### Matching a desired maximum zone-centre phonon frequency without LO shift within crystals that contain indium

The aim is to find, among 14 crystals that contain indium, a crystal whose maximum zone-centre phonon frequency without LO shift is 83.7 cm⁻¹ within 20.0 cm⁻¹. Each candidate is calculated in turn with SevenNet-0 in SevenNet 0.13.0. For each candidate, the mean nearest-neighbour distance has been calculated before. These values are summarised in the table that follows.

\begin{tabular}{lrr}
\hline
candidate & structure & mean nearest-neighbour distance (Å) \\
\hline
InAuO3 & C2/c & 2.0660 \\
AlGa3InN5 & Imm2 & 1.9765 \\
GaInBi2 & P4/mmm & 3.2723 \\
NaInPCl & P-6m2 & 2.5096 \\
In6AsPO8 & P23 & 2.0171 \\
GaInAs2 & P-4m2 & 2.5555 \\
ScGa2InO6 & R3 & 1.9842 \\
Zr3InN4 & Pm-3m & 2.3143 \\
NbInGe2O6 & Amm2 & 1.9412 \\
AlGaInSb3 & P3m1 & 2.7236 \\
InFe2Co4Pb & R-3m & 2.5771 \\
Ce2InRuO6 & P4/mmm & 2.1717 \\
AlInO3 & R3m & 1.9598 \\
In4Ni6AuPd & Pmm2 & 2.5345 \\
\hline
\end{tabular}

Earlier results are available for crystals that contain indium. They show that the maximum zone-centre phonon frequency without LO shift mostly falls as the mean nearest-neighbour distance rises, so a larger mean nearest-neighbour distance points to a lower maximum zone-centre phonon frequency without LO shift. This guides the selection.

1. The search starts with NbInGe2O6, which gives 724.2 cm⁻¹.
2. Too high a result calls for a larger mean nearest-neighbour distance. The candidate GaInBi2, at 3.2723 Å, gives 80.3 cm⁻¹.

The result agrees with the target of 83.7 cm⁻¹ within the tolerance. This crystal is the one looked for.